We search among 9 point defects in crystals that contain tungsten for one with a substitution energy of −1.1 eV within 0.1 eV, computing one candidate after the other with r2SCAN+SOC in the unnamed code.

From earlier calculations we already know the distance to the site's neighbours of every candidate. The table collects these values.

```
candidate  crystal structure                      defect  mean distance to neighbours (Å)
Ti3WC4                  R-3m  Zr-doped, cell of 32 atoms                            2.243
W2MoSi6                 C222   V-doped, cell of 36 atoms                            2.575
Ta15W                  Pm-3m  Zr-doped, cell of 32 atoms                            2.943
WN                   WC type  Ag-doped, cell of 36 atoms                            2.359
W2B                   I4/mcm  Ga-doped, cell of 24 atoms                            2.480
WSi2                  I4/mmm  Rh-doped, cell of 48 atoms                            2.617
WMoO6                   P4cc  Ta-doped, cell of 32 atoms                            1.921
W                        bcc  Li-doped, cell of 32 atoms                            2.749
WSi4C5                   R3m  Nb-doped, cell of 40 atoms                            2.143
```

Earlier results on point defects in crystals that contain tungsten guide the search. In that group, crystals whose distance to the site's neighbours is larger mostly have a higher substitution energy.

1. We start with Li-doped W, which gives 1.6 eV.
2. The result exceeds the target. Next comes Nb-doped WSi4C5, whose distance to the site's neighbours is smaller at 2.143 Å, and it yields −1.0 eV.

With −1.0 eV, Nb-doped WSi4C5 answers the question after two runs.